Searching films with (100) faces for a chosen ionisation energy

Among 10 films with (100) faces, we look for one with an ionisation energy of 5.981 eV, within 0.100 eV. We calculate candidates one by one with PBEsol in VASP 6.6.1. Earlier calculations give the band gap of each candidate:

```
candidate,crystal structure,film,band gap (eV)
SiO2(100),rutile,8.4 Å,4.7
AgAuS(100),Cmcm,8.9 Å,1.1
HgCdTe2(100),Pmn2_1,6.9 Å,1.4
ZnCd4Se2S3(100),Imm2,4.1 Å,2.2
Sc4AlN5(100),I4/m,13.9 Å,0.4
GaCuO2(100),Pna2_1,10.7 Å,0.2
Mg3H2Cl4(100),–,"7 Å, Cl at the surface",4.4
Ga4InAs5(100),I-4,18.2 Å,0.8
LaCuSeO(100),P4/nmm,4.0 Å,1.1
BaSeS3(100),P2_1/m,10.9 Å,1.1
```

Earlier results on films with (100) faces point to a trend: where the band gap is larger, the ionisation energy is mostly higher. This trend guides the choice.

1. For Ga4InAs5(100), our first candidate, the ionisation energy is 4.936 eV.
2. Too low. A larger band gap should help, so we try ZnCd4Se2S3(100) (2.2 eV) and get 5.933 eV.

With this crystal the search is complete after two runs, since it is the one we are looking for.